### Adjusting biaxial strain in the (0001) plane to reach a target density in Co3NiSi4 (R3)

At which biaxial strain in the (0001) plane does Co3NiSi4 (R3) have a density of 7.01 g/cm³, to within 0.01 g/cm³? Calculations with PET-OMAD-S in UPET 0.3.1 are used to answer this. The available settings are -3, -2, -1 and 0 %, and runs at settings in between are not possible.

At 0 %, the first result is 6.78 g/cm³. Our value at this stage is too low, and stretching a crystal usually lowers its density. The next setting is therefore -2 %, with a result of 6.94 g/cm³. Following a linear estimate from the last two results, the target lies near -2.9 %, so the next run is at -3 %. It gives 7.02 g/cm³. This lies within the tolerance, so the search ends here.